The volume per atom of TiAs (NiAs type) should reach 17.506 Å³, within 0.030 Å³. The biaxial strain in the (0001) plane needed for this is found by PET-MAD-S 1.6 calculations in UPET. Results can be obtained for -0.8, 0, +0.8 and +1.6 %, but not for intermediate or other settings.

We start at 0 % and obtain 17.695 Å³.

Because stretching a crystal usually gives it more volume, a value that is too high points to the next setting, -0.8 %. It gives 17.521 Å³. The result is within tolerance, which ends the search after two runs.